The aim is to find which of 11 crystals of space group P2_1/c has a formation energy of −1.96 eV/atom, to within 0.10 eV/atom. The formation energy is calculated with PBEsol in VASP 6.6.1, one candidate at a time.

Values of the volume per atom for all candidates, obtained in earlier calculations, are collected in the table below.

```
candidate  volume per atom (Å³)
BaZrAl2O6                 13.59
SrSc2ZrO6                 14.50
BiSbO4                    14.76
LaLuAl2O6                 12.72
Ca3WO6                    12.76
PdPtSe2S2                 20.91
CaLa2ZrO6                 14.28
CaBiO3                    14.32
MgP4                      19.30
CaLa2NbO6                 13.83
CoCuTe4                   21.44
```

Previous work on crystals of space group P2_1/c shows that a larger volume per atom usually goes with a higher formation energy. Within crystals of space group P2_1/c, this serves as a guide when choosing which candidate to calculate. The search starts with PdPtSe2S2, which gives −0.29 eV/atom. This is too high, so the next candidate has a smaller volume per atom: BiSbO4, with 14.76 Å³. It gives −1.36 eV/atom. The result is above the target, which points to a crystal with a smaller volume per atom. BaZrAl2O6, whose volume per atom is 13.59 Å³, gives −3.12 eV/atom. The last two results, taken on a straight line, point to a volume per atom of about 14.36 Å³. Of those still untried, CaBiO3 (14.32 Å³) lies closest, and it gives −1.94 eV/atom. The crystal sought has therefore been found, after four runs.